Target band gap 1.83 eV, tolerance 0.10 eV, among 14 crystals of space group Amm2 that contain oxygen. Calculations one candidate at a time, PBE in the unnamed code. Known formation energy per candidate, taken from previous calculations:

\begin{tabular}{lr}
\hline
candidate & formation energy (eV/atom) \\
\hline
SrCaHf2O6 & -3.253 \\
ZrHfTi2O8 & -3.101 \\
Rb3KNi2O4 & -1.136 \\
TaNb2VO10 & -2.556 \\
ZrCo2WO8 & -1.696 \\
CeGd3O4 & -2.674 \\
ZrFe2WO8 & -1.886 \\
NaZr2BiO6 & -2.557 \\
Ca2Ti2SO5 & -2.871 \\
CaTi2PbSeO5 & -2.406 \\
Mg2ZnGeO4 & -1.762 \\
CsLuTi2O6 & -2.818 \\
VMoO5 & -2.039 \\
ScBi3Se2O4 & -1.402 \\
\hline
\end{tabular}

Earlier results for crystals of space group Amm2 that contain oxygen show that a higher formation energy mostly goes with a smaller band gap. This guides the choice of the next candidate.

First run on ZrCo2WO8: 0.21 eV.

Being below the target, this result points to a crystal with a lower formation energy. TaNb2VO10, whose formation energy is −2.556 eV/atom, gives 1.88 eV.

This crystal is the one sought. Search complete.